## Screening films with (001) faces that contain oxygen for a wanted value of ionisation energy

I search 13 films with (001) faces that contain oxygen for an ionisation energy of 6.718 eV, allowing 0.100 eV. One candidate at a time, I compute the ionisation energy with r2SCAN in VASP.

Earlier calculations give the mean nearest-neighbour distance of each candidate, as listed below.

```
candidate      crystal structure    film  mean nearest-neighbour distance (Å)
LiScO2(001)             P4_12_12   6.6 Å                               1.9085
ZrHfO4(001)              P-42_1m   6.4 Å                               1.9526
SiO2(001)                   C2/c  10.3 Å                               1.5770
YAsO4(001)                I4_1/a  11.1 Å                               1.8039
Ta2ZnO6(001)            P4_2/mnm   4.6 Å                               1.8598
CaMoO4(001)               I4_1/a   8.5 Å                               1.8771
ZrTiO4(001)                 P2_1  15.4 Å                               1.9769
NaIO4(001)                I4_1/a  11.7 Å                               1.8897
ScTaO4(001)                 P2_1  10.3 Å                               1.9923
Al2Ge2O7(001)               C2/c   4.6 Å                               1.6903
YVO4(001)                 I4_1/a   8.3 Å                               1.8164
TaNO(001)                 P2_1/c   5.2 Å                               1.9170
ScNbO4(001)                 P2/c   7.6 Å                               1.9185
```

Earlier results for films with (001) faces that contain oxygen show that those with a larger mean nearest-neighbour distance mostly have a lower ionisation energy. I use this to choose the next candidate.

I start with YAsO4(001), whose ionisation energy comes out as 7.698 eV. The value is too high, so the next candidate is NaIO4(001), with a larger mean nearest-neighbour distance of 1.8897 Å. It yields 8.681 eV. The value for NaIO4(001) moved the wrong way. The mean nearest-neighbour distance is clearly not the only thing that counts, and I continue. To bring the value down I need a larger mean nearest-neighbour distance, so I calculate ScTaO4(001) (1.9923 Å) and find 4.662 eV. A straight line through the last two results puts the target at a mean nearest-neighbour distance of about 1.9398 Å. Of the crystals left, ZrHfO4(001) comes nearest (1.9526 Å), and it gives 6.522 eV. Since that falls short, I pick ScNbO4(001), with the smaller mean nearest-neighbour distance of 1.9185 Å. Its result is 6.771 eV. This crystal meets the requirement, and the search ends.